This search looked for a crystal among 10 films that contain arsenic with an ionisation energy of 5.047 eV, within 0.100 eV. The ionisation energy was computed one candidate at a time, with r2SCAN+rVV10 in the unnamed plane-wave code.

The following table gives the mean nearest-neighbour distance of the candidates, which had been calculated earlier.

| candidate | crystal structure | film | mean nearest-neighbour distance (Å) |
|---|---|---|---|
| Al4As3N(10-10) | – | 14 Å, N at the surface | 2.25 |
| BaMg2As2(11-20) | P-3m1 | 6.7 Å | 2.76 |
| Al4SbAsP2(11-20) | R3m | 10.0 Å | 2.39 |
| Ca4As2O(100) | I4/mmm | 4.5 Å | 2.56 |
| FeAsSe(010) | P2_1/c | 5.8 Å | 2.28 |
| NiAsO4(110) | I4_1md | 13.2 Å | 1.80 |
| RbPb2AsBr2(11-20) | P-6m2 | 6.4 Å | 3.03 |
| In3SbAsP(100) | Imm2 | 8.7 Å | 2.61 |
| Co2As2O7(110) | C2/m | 5.0 Å | 1.74 |
| Mn2As2O7(110) | C2/m | 15.7 Å | 1.76 |

Earlier results showed a trend for films that contain arsenic: those with a larger mean nearest-neighbour distance mostly had a lower ionisation energy. This guided which candidate was tried. The first calculation was for In3SbAsP(100), and the result was 4.906 eV. Since the result was below the target, I moved to a smaller mean nearest-neighbour distance and took Ca4As2O(100) (2.56 Å). This gave 3.305 eV. The result for Ca4As2O(100) did not follow the rule of thumb and moved away from the target. Other factors besides the mean nearest-neighbour distance must have played a part, and the search went on. Because the result was too low, the search turned to a smaller mean nearest-neighbour distance. Mn2As2O7(110), with a mean nearest-neighbour distance of 1.76 Å, gave 5.483 eV. A straight line through the last two results put the target at a mean nearest-neighbour distance of about 1.92 Å. Of the remaining candidates, NiAsO4(110) came closest, with 1.80 Å, and it gave 7.478 eV. Against the rule of thumb, NiAsO4(110) took the result further from the target. The mean nearest-neighbour distance was clearly not the only thing that counted, and the search went on. Since the result was above the target, I moved to a larger mean nearest-neighbour distance and took FeAsSe(010) (2.28 Å). This gave 4.981 eV. This crystal was therefore the one sought, found after five runs.